Tuning the mean nearest-neighbour distance of Si11Sn (Cm) through the biaxial strain in the (001) plane

Which biaxial strain in the (001) plane brings the mean nearest-neighbour distance of Si11Sn (Cm) to 2.389 Å, within 0.002 Å? PBEsol calculations in VASP 6.6.1 give the answer. Calculations can be done at -1.5, 0, +1.5 and +3 % and at no other settings.

The first run, at 0 %, gives 2.363 Å. Because stretching a crystal usually moves its atoms apart, a value that is too low points to +1.5 % as the next setting. It gives 2.377 Å. From the last two runs, a straight line points to about +2.8 %. Running at the nearest setting, +3 %, gives 2.389 Å. That meets the target: at +3 %, the result is 2.389 Å, after three runs.

In order of execution, the runs described above were:

| strain (%) | mean nearest-neighbour distance (Å) |
|---|---|
| 0 | 2.363 |
| 1.5 | 2.377 |
| 3 | 2.389 |